### Locating a chosen formation energy among crystals of space group P-6m2

Among 11 crystals of space group P-6m2, we look for one whose formation energy comes to -3.2342 eV/atom, allowing 0.0400 eV/atom. The formation energy is obtained with r2SCAN in the unnamed code, candidate by candidate.

Values of the mean nearest-neighbour distance, known from earlier calculations, are available for all candidates and are gathered below.

| candidate | mean nearest-neighbour distance (Å) |
|---|---|
| CaTiN2 | 2.1785 |
| MgZn7 | 2.7329 |
| Pb4Se3S | 2.9641 |
| Nb4VC2N3 | 2.1940 |
| Sr4AlGa3Ge4 | 2.7798 |
| ScAlSi | 2.5751 |
| HfSiO4 | 1.6938 |
| Re3N | 2.2897 |
| Be3Sn | 2.4061 |
| NbMo3N4 | 2.1695 |
| WMoC2 | 2.1961 |

Within crystals of space group P-6m2, earlier results show the formation energy mostly rising as the mean nearest-neighbour distance does, so that a larger mean nearest-neighbour distance points to a higher formation energy. This guides the selection. A first calculation, for Be3Sn, yields a formation energy of 0.8273 eV/atom. This is too high, so a crystal with a smaller mean nearest-neighbour distance comes next: HfSiO4, with 1.6938 Å. It gives -3.2240 eV/atom. That matches the target of -3.2342 eV/atom within the tolerance, so this is the crystal that was looked for.